At which shear strain between [010] and [100] does the mean nearest-neighbour distance of NbSnSe2S2 (Cm) come to 2.484 Å, within 0.001 Å? Calculations with r2SCAN+D3(BJ) in VASP are used to answer this. Calculations are available only at the following settings: 0, +1.8, +3.6 and +5.4 %.

The first run, at 0 %, gives 2.526 Å.
The first run used the extreme setting at one end of the available range, and its value was already too high. Only settings on one side of it could therefore bring the value down, and the next run used +1.8 %, which gave 2.523 Å.
The last change moved toward the target but fell short, so the next run is at +5.4 %, further in the same direction. It gives 2.484 Å.
This lies within the tolerance of the target value, and the search ends here.

Table of all runs, listed in the order in which they were carried out:

\begin{tabular}{lr}
\hline
strain (\%) & mean nearest-neighbour distance (Å) \\
\hline
0 & 2.526 \\
1.8 & 2.523 \\
5.4 & 2.484 \\
\hline
\end{tabular}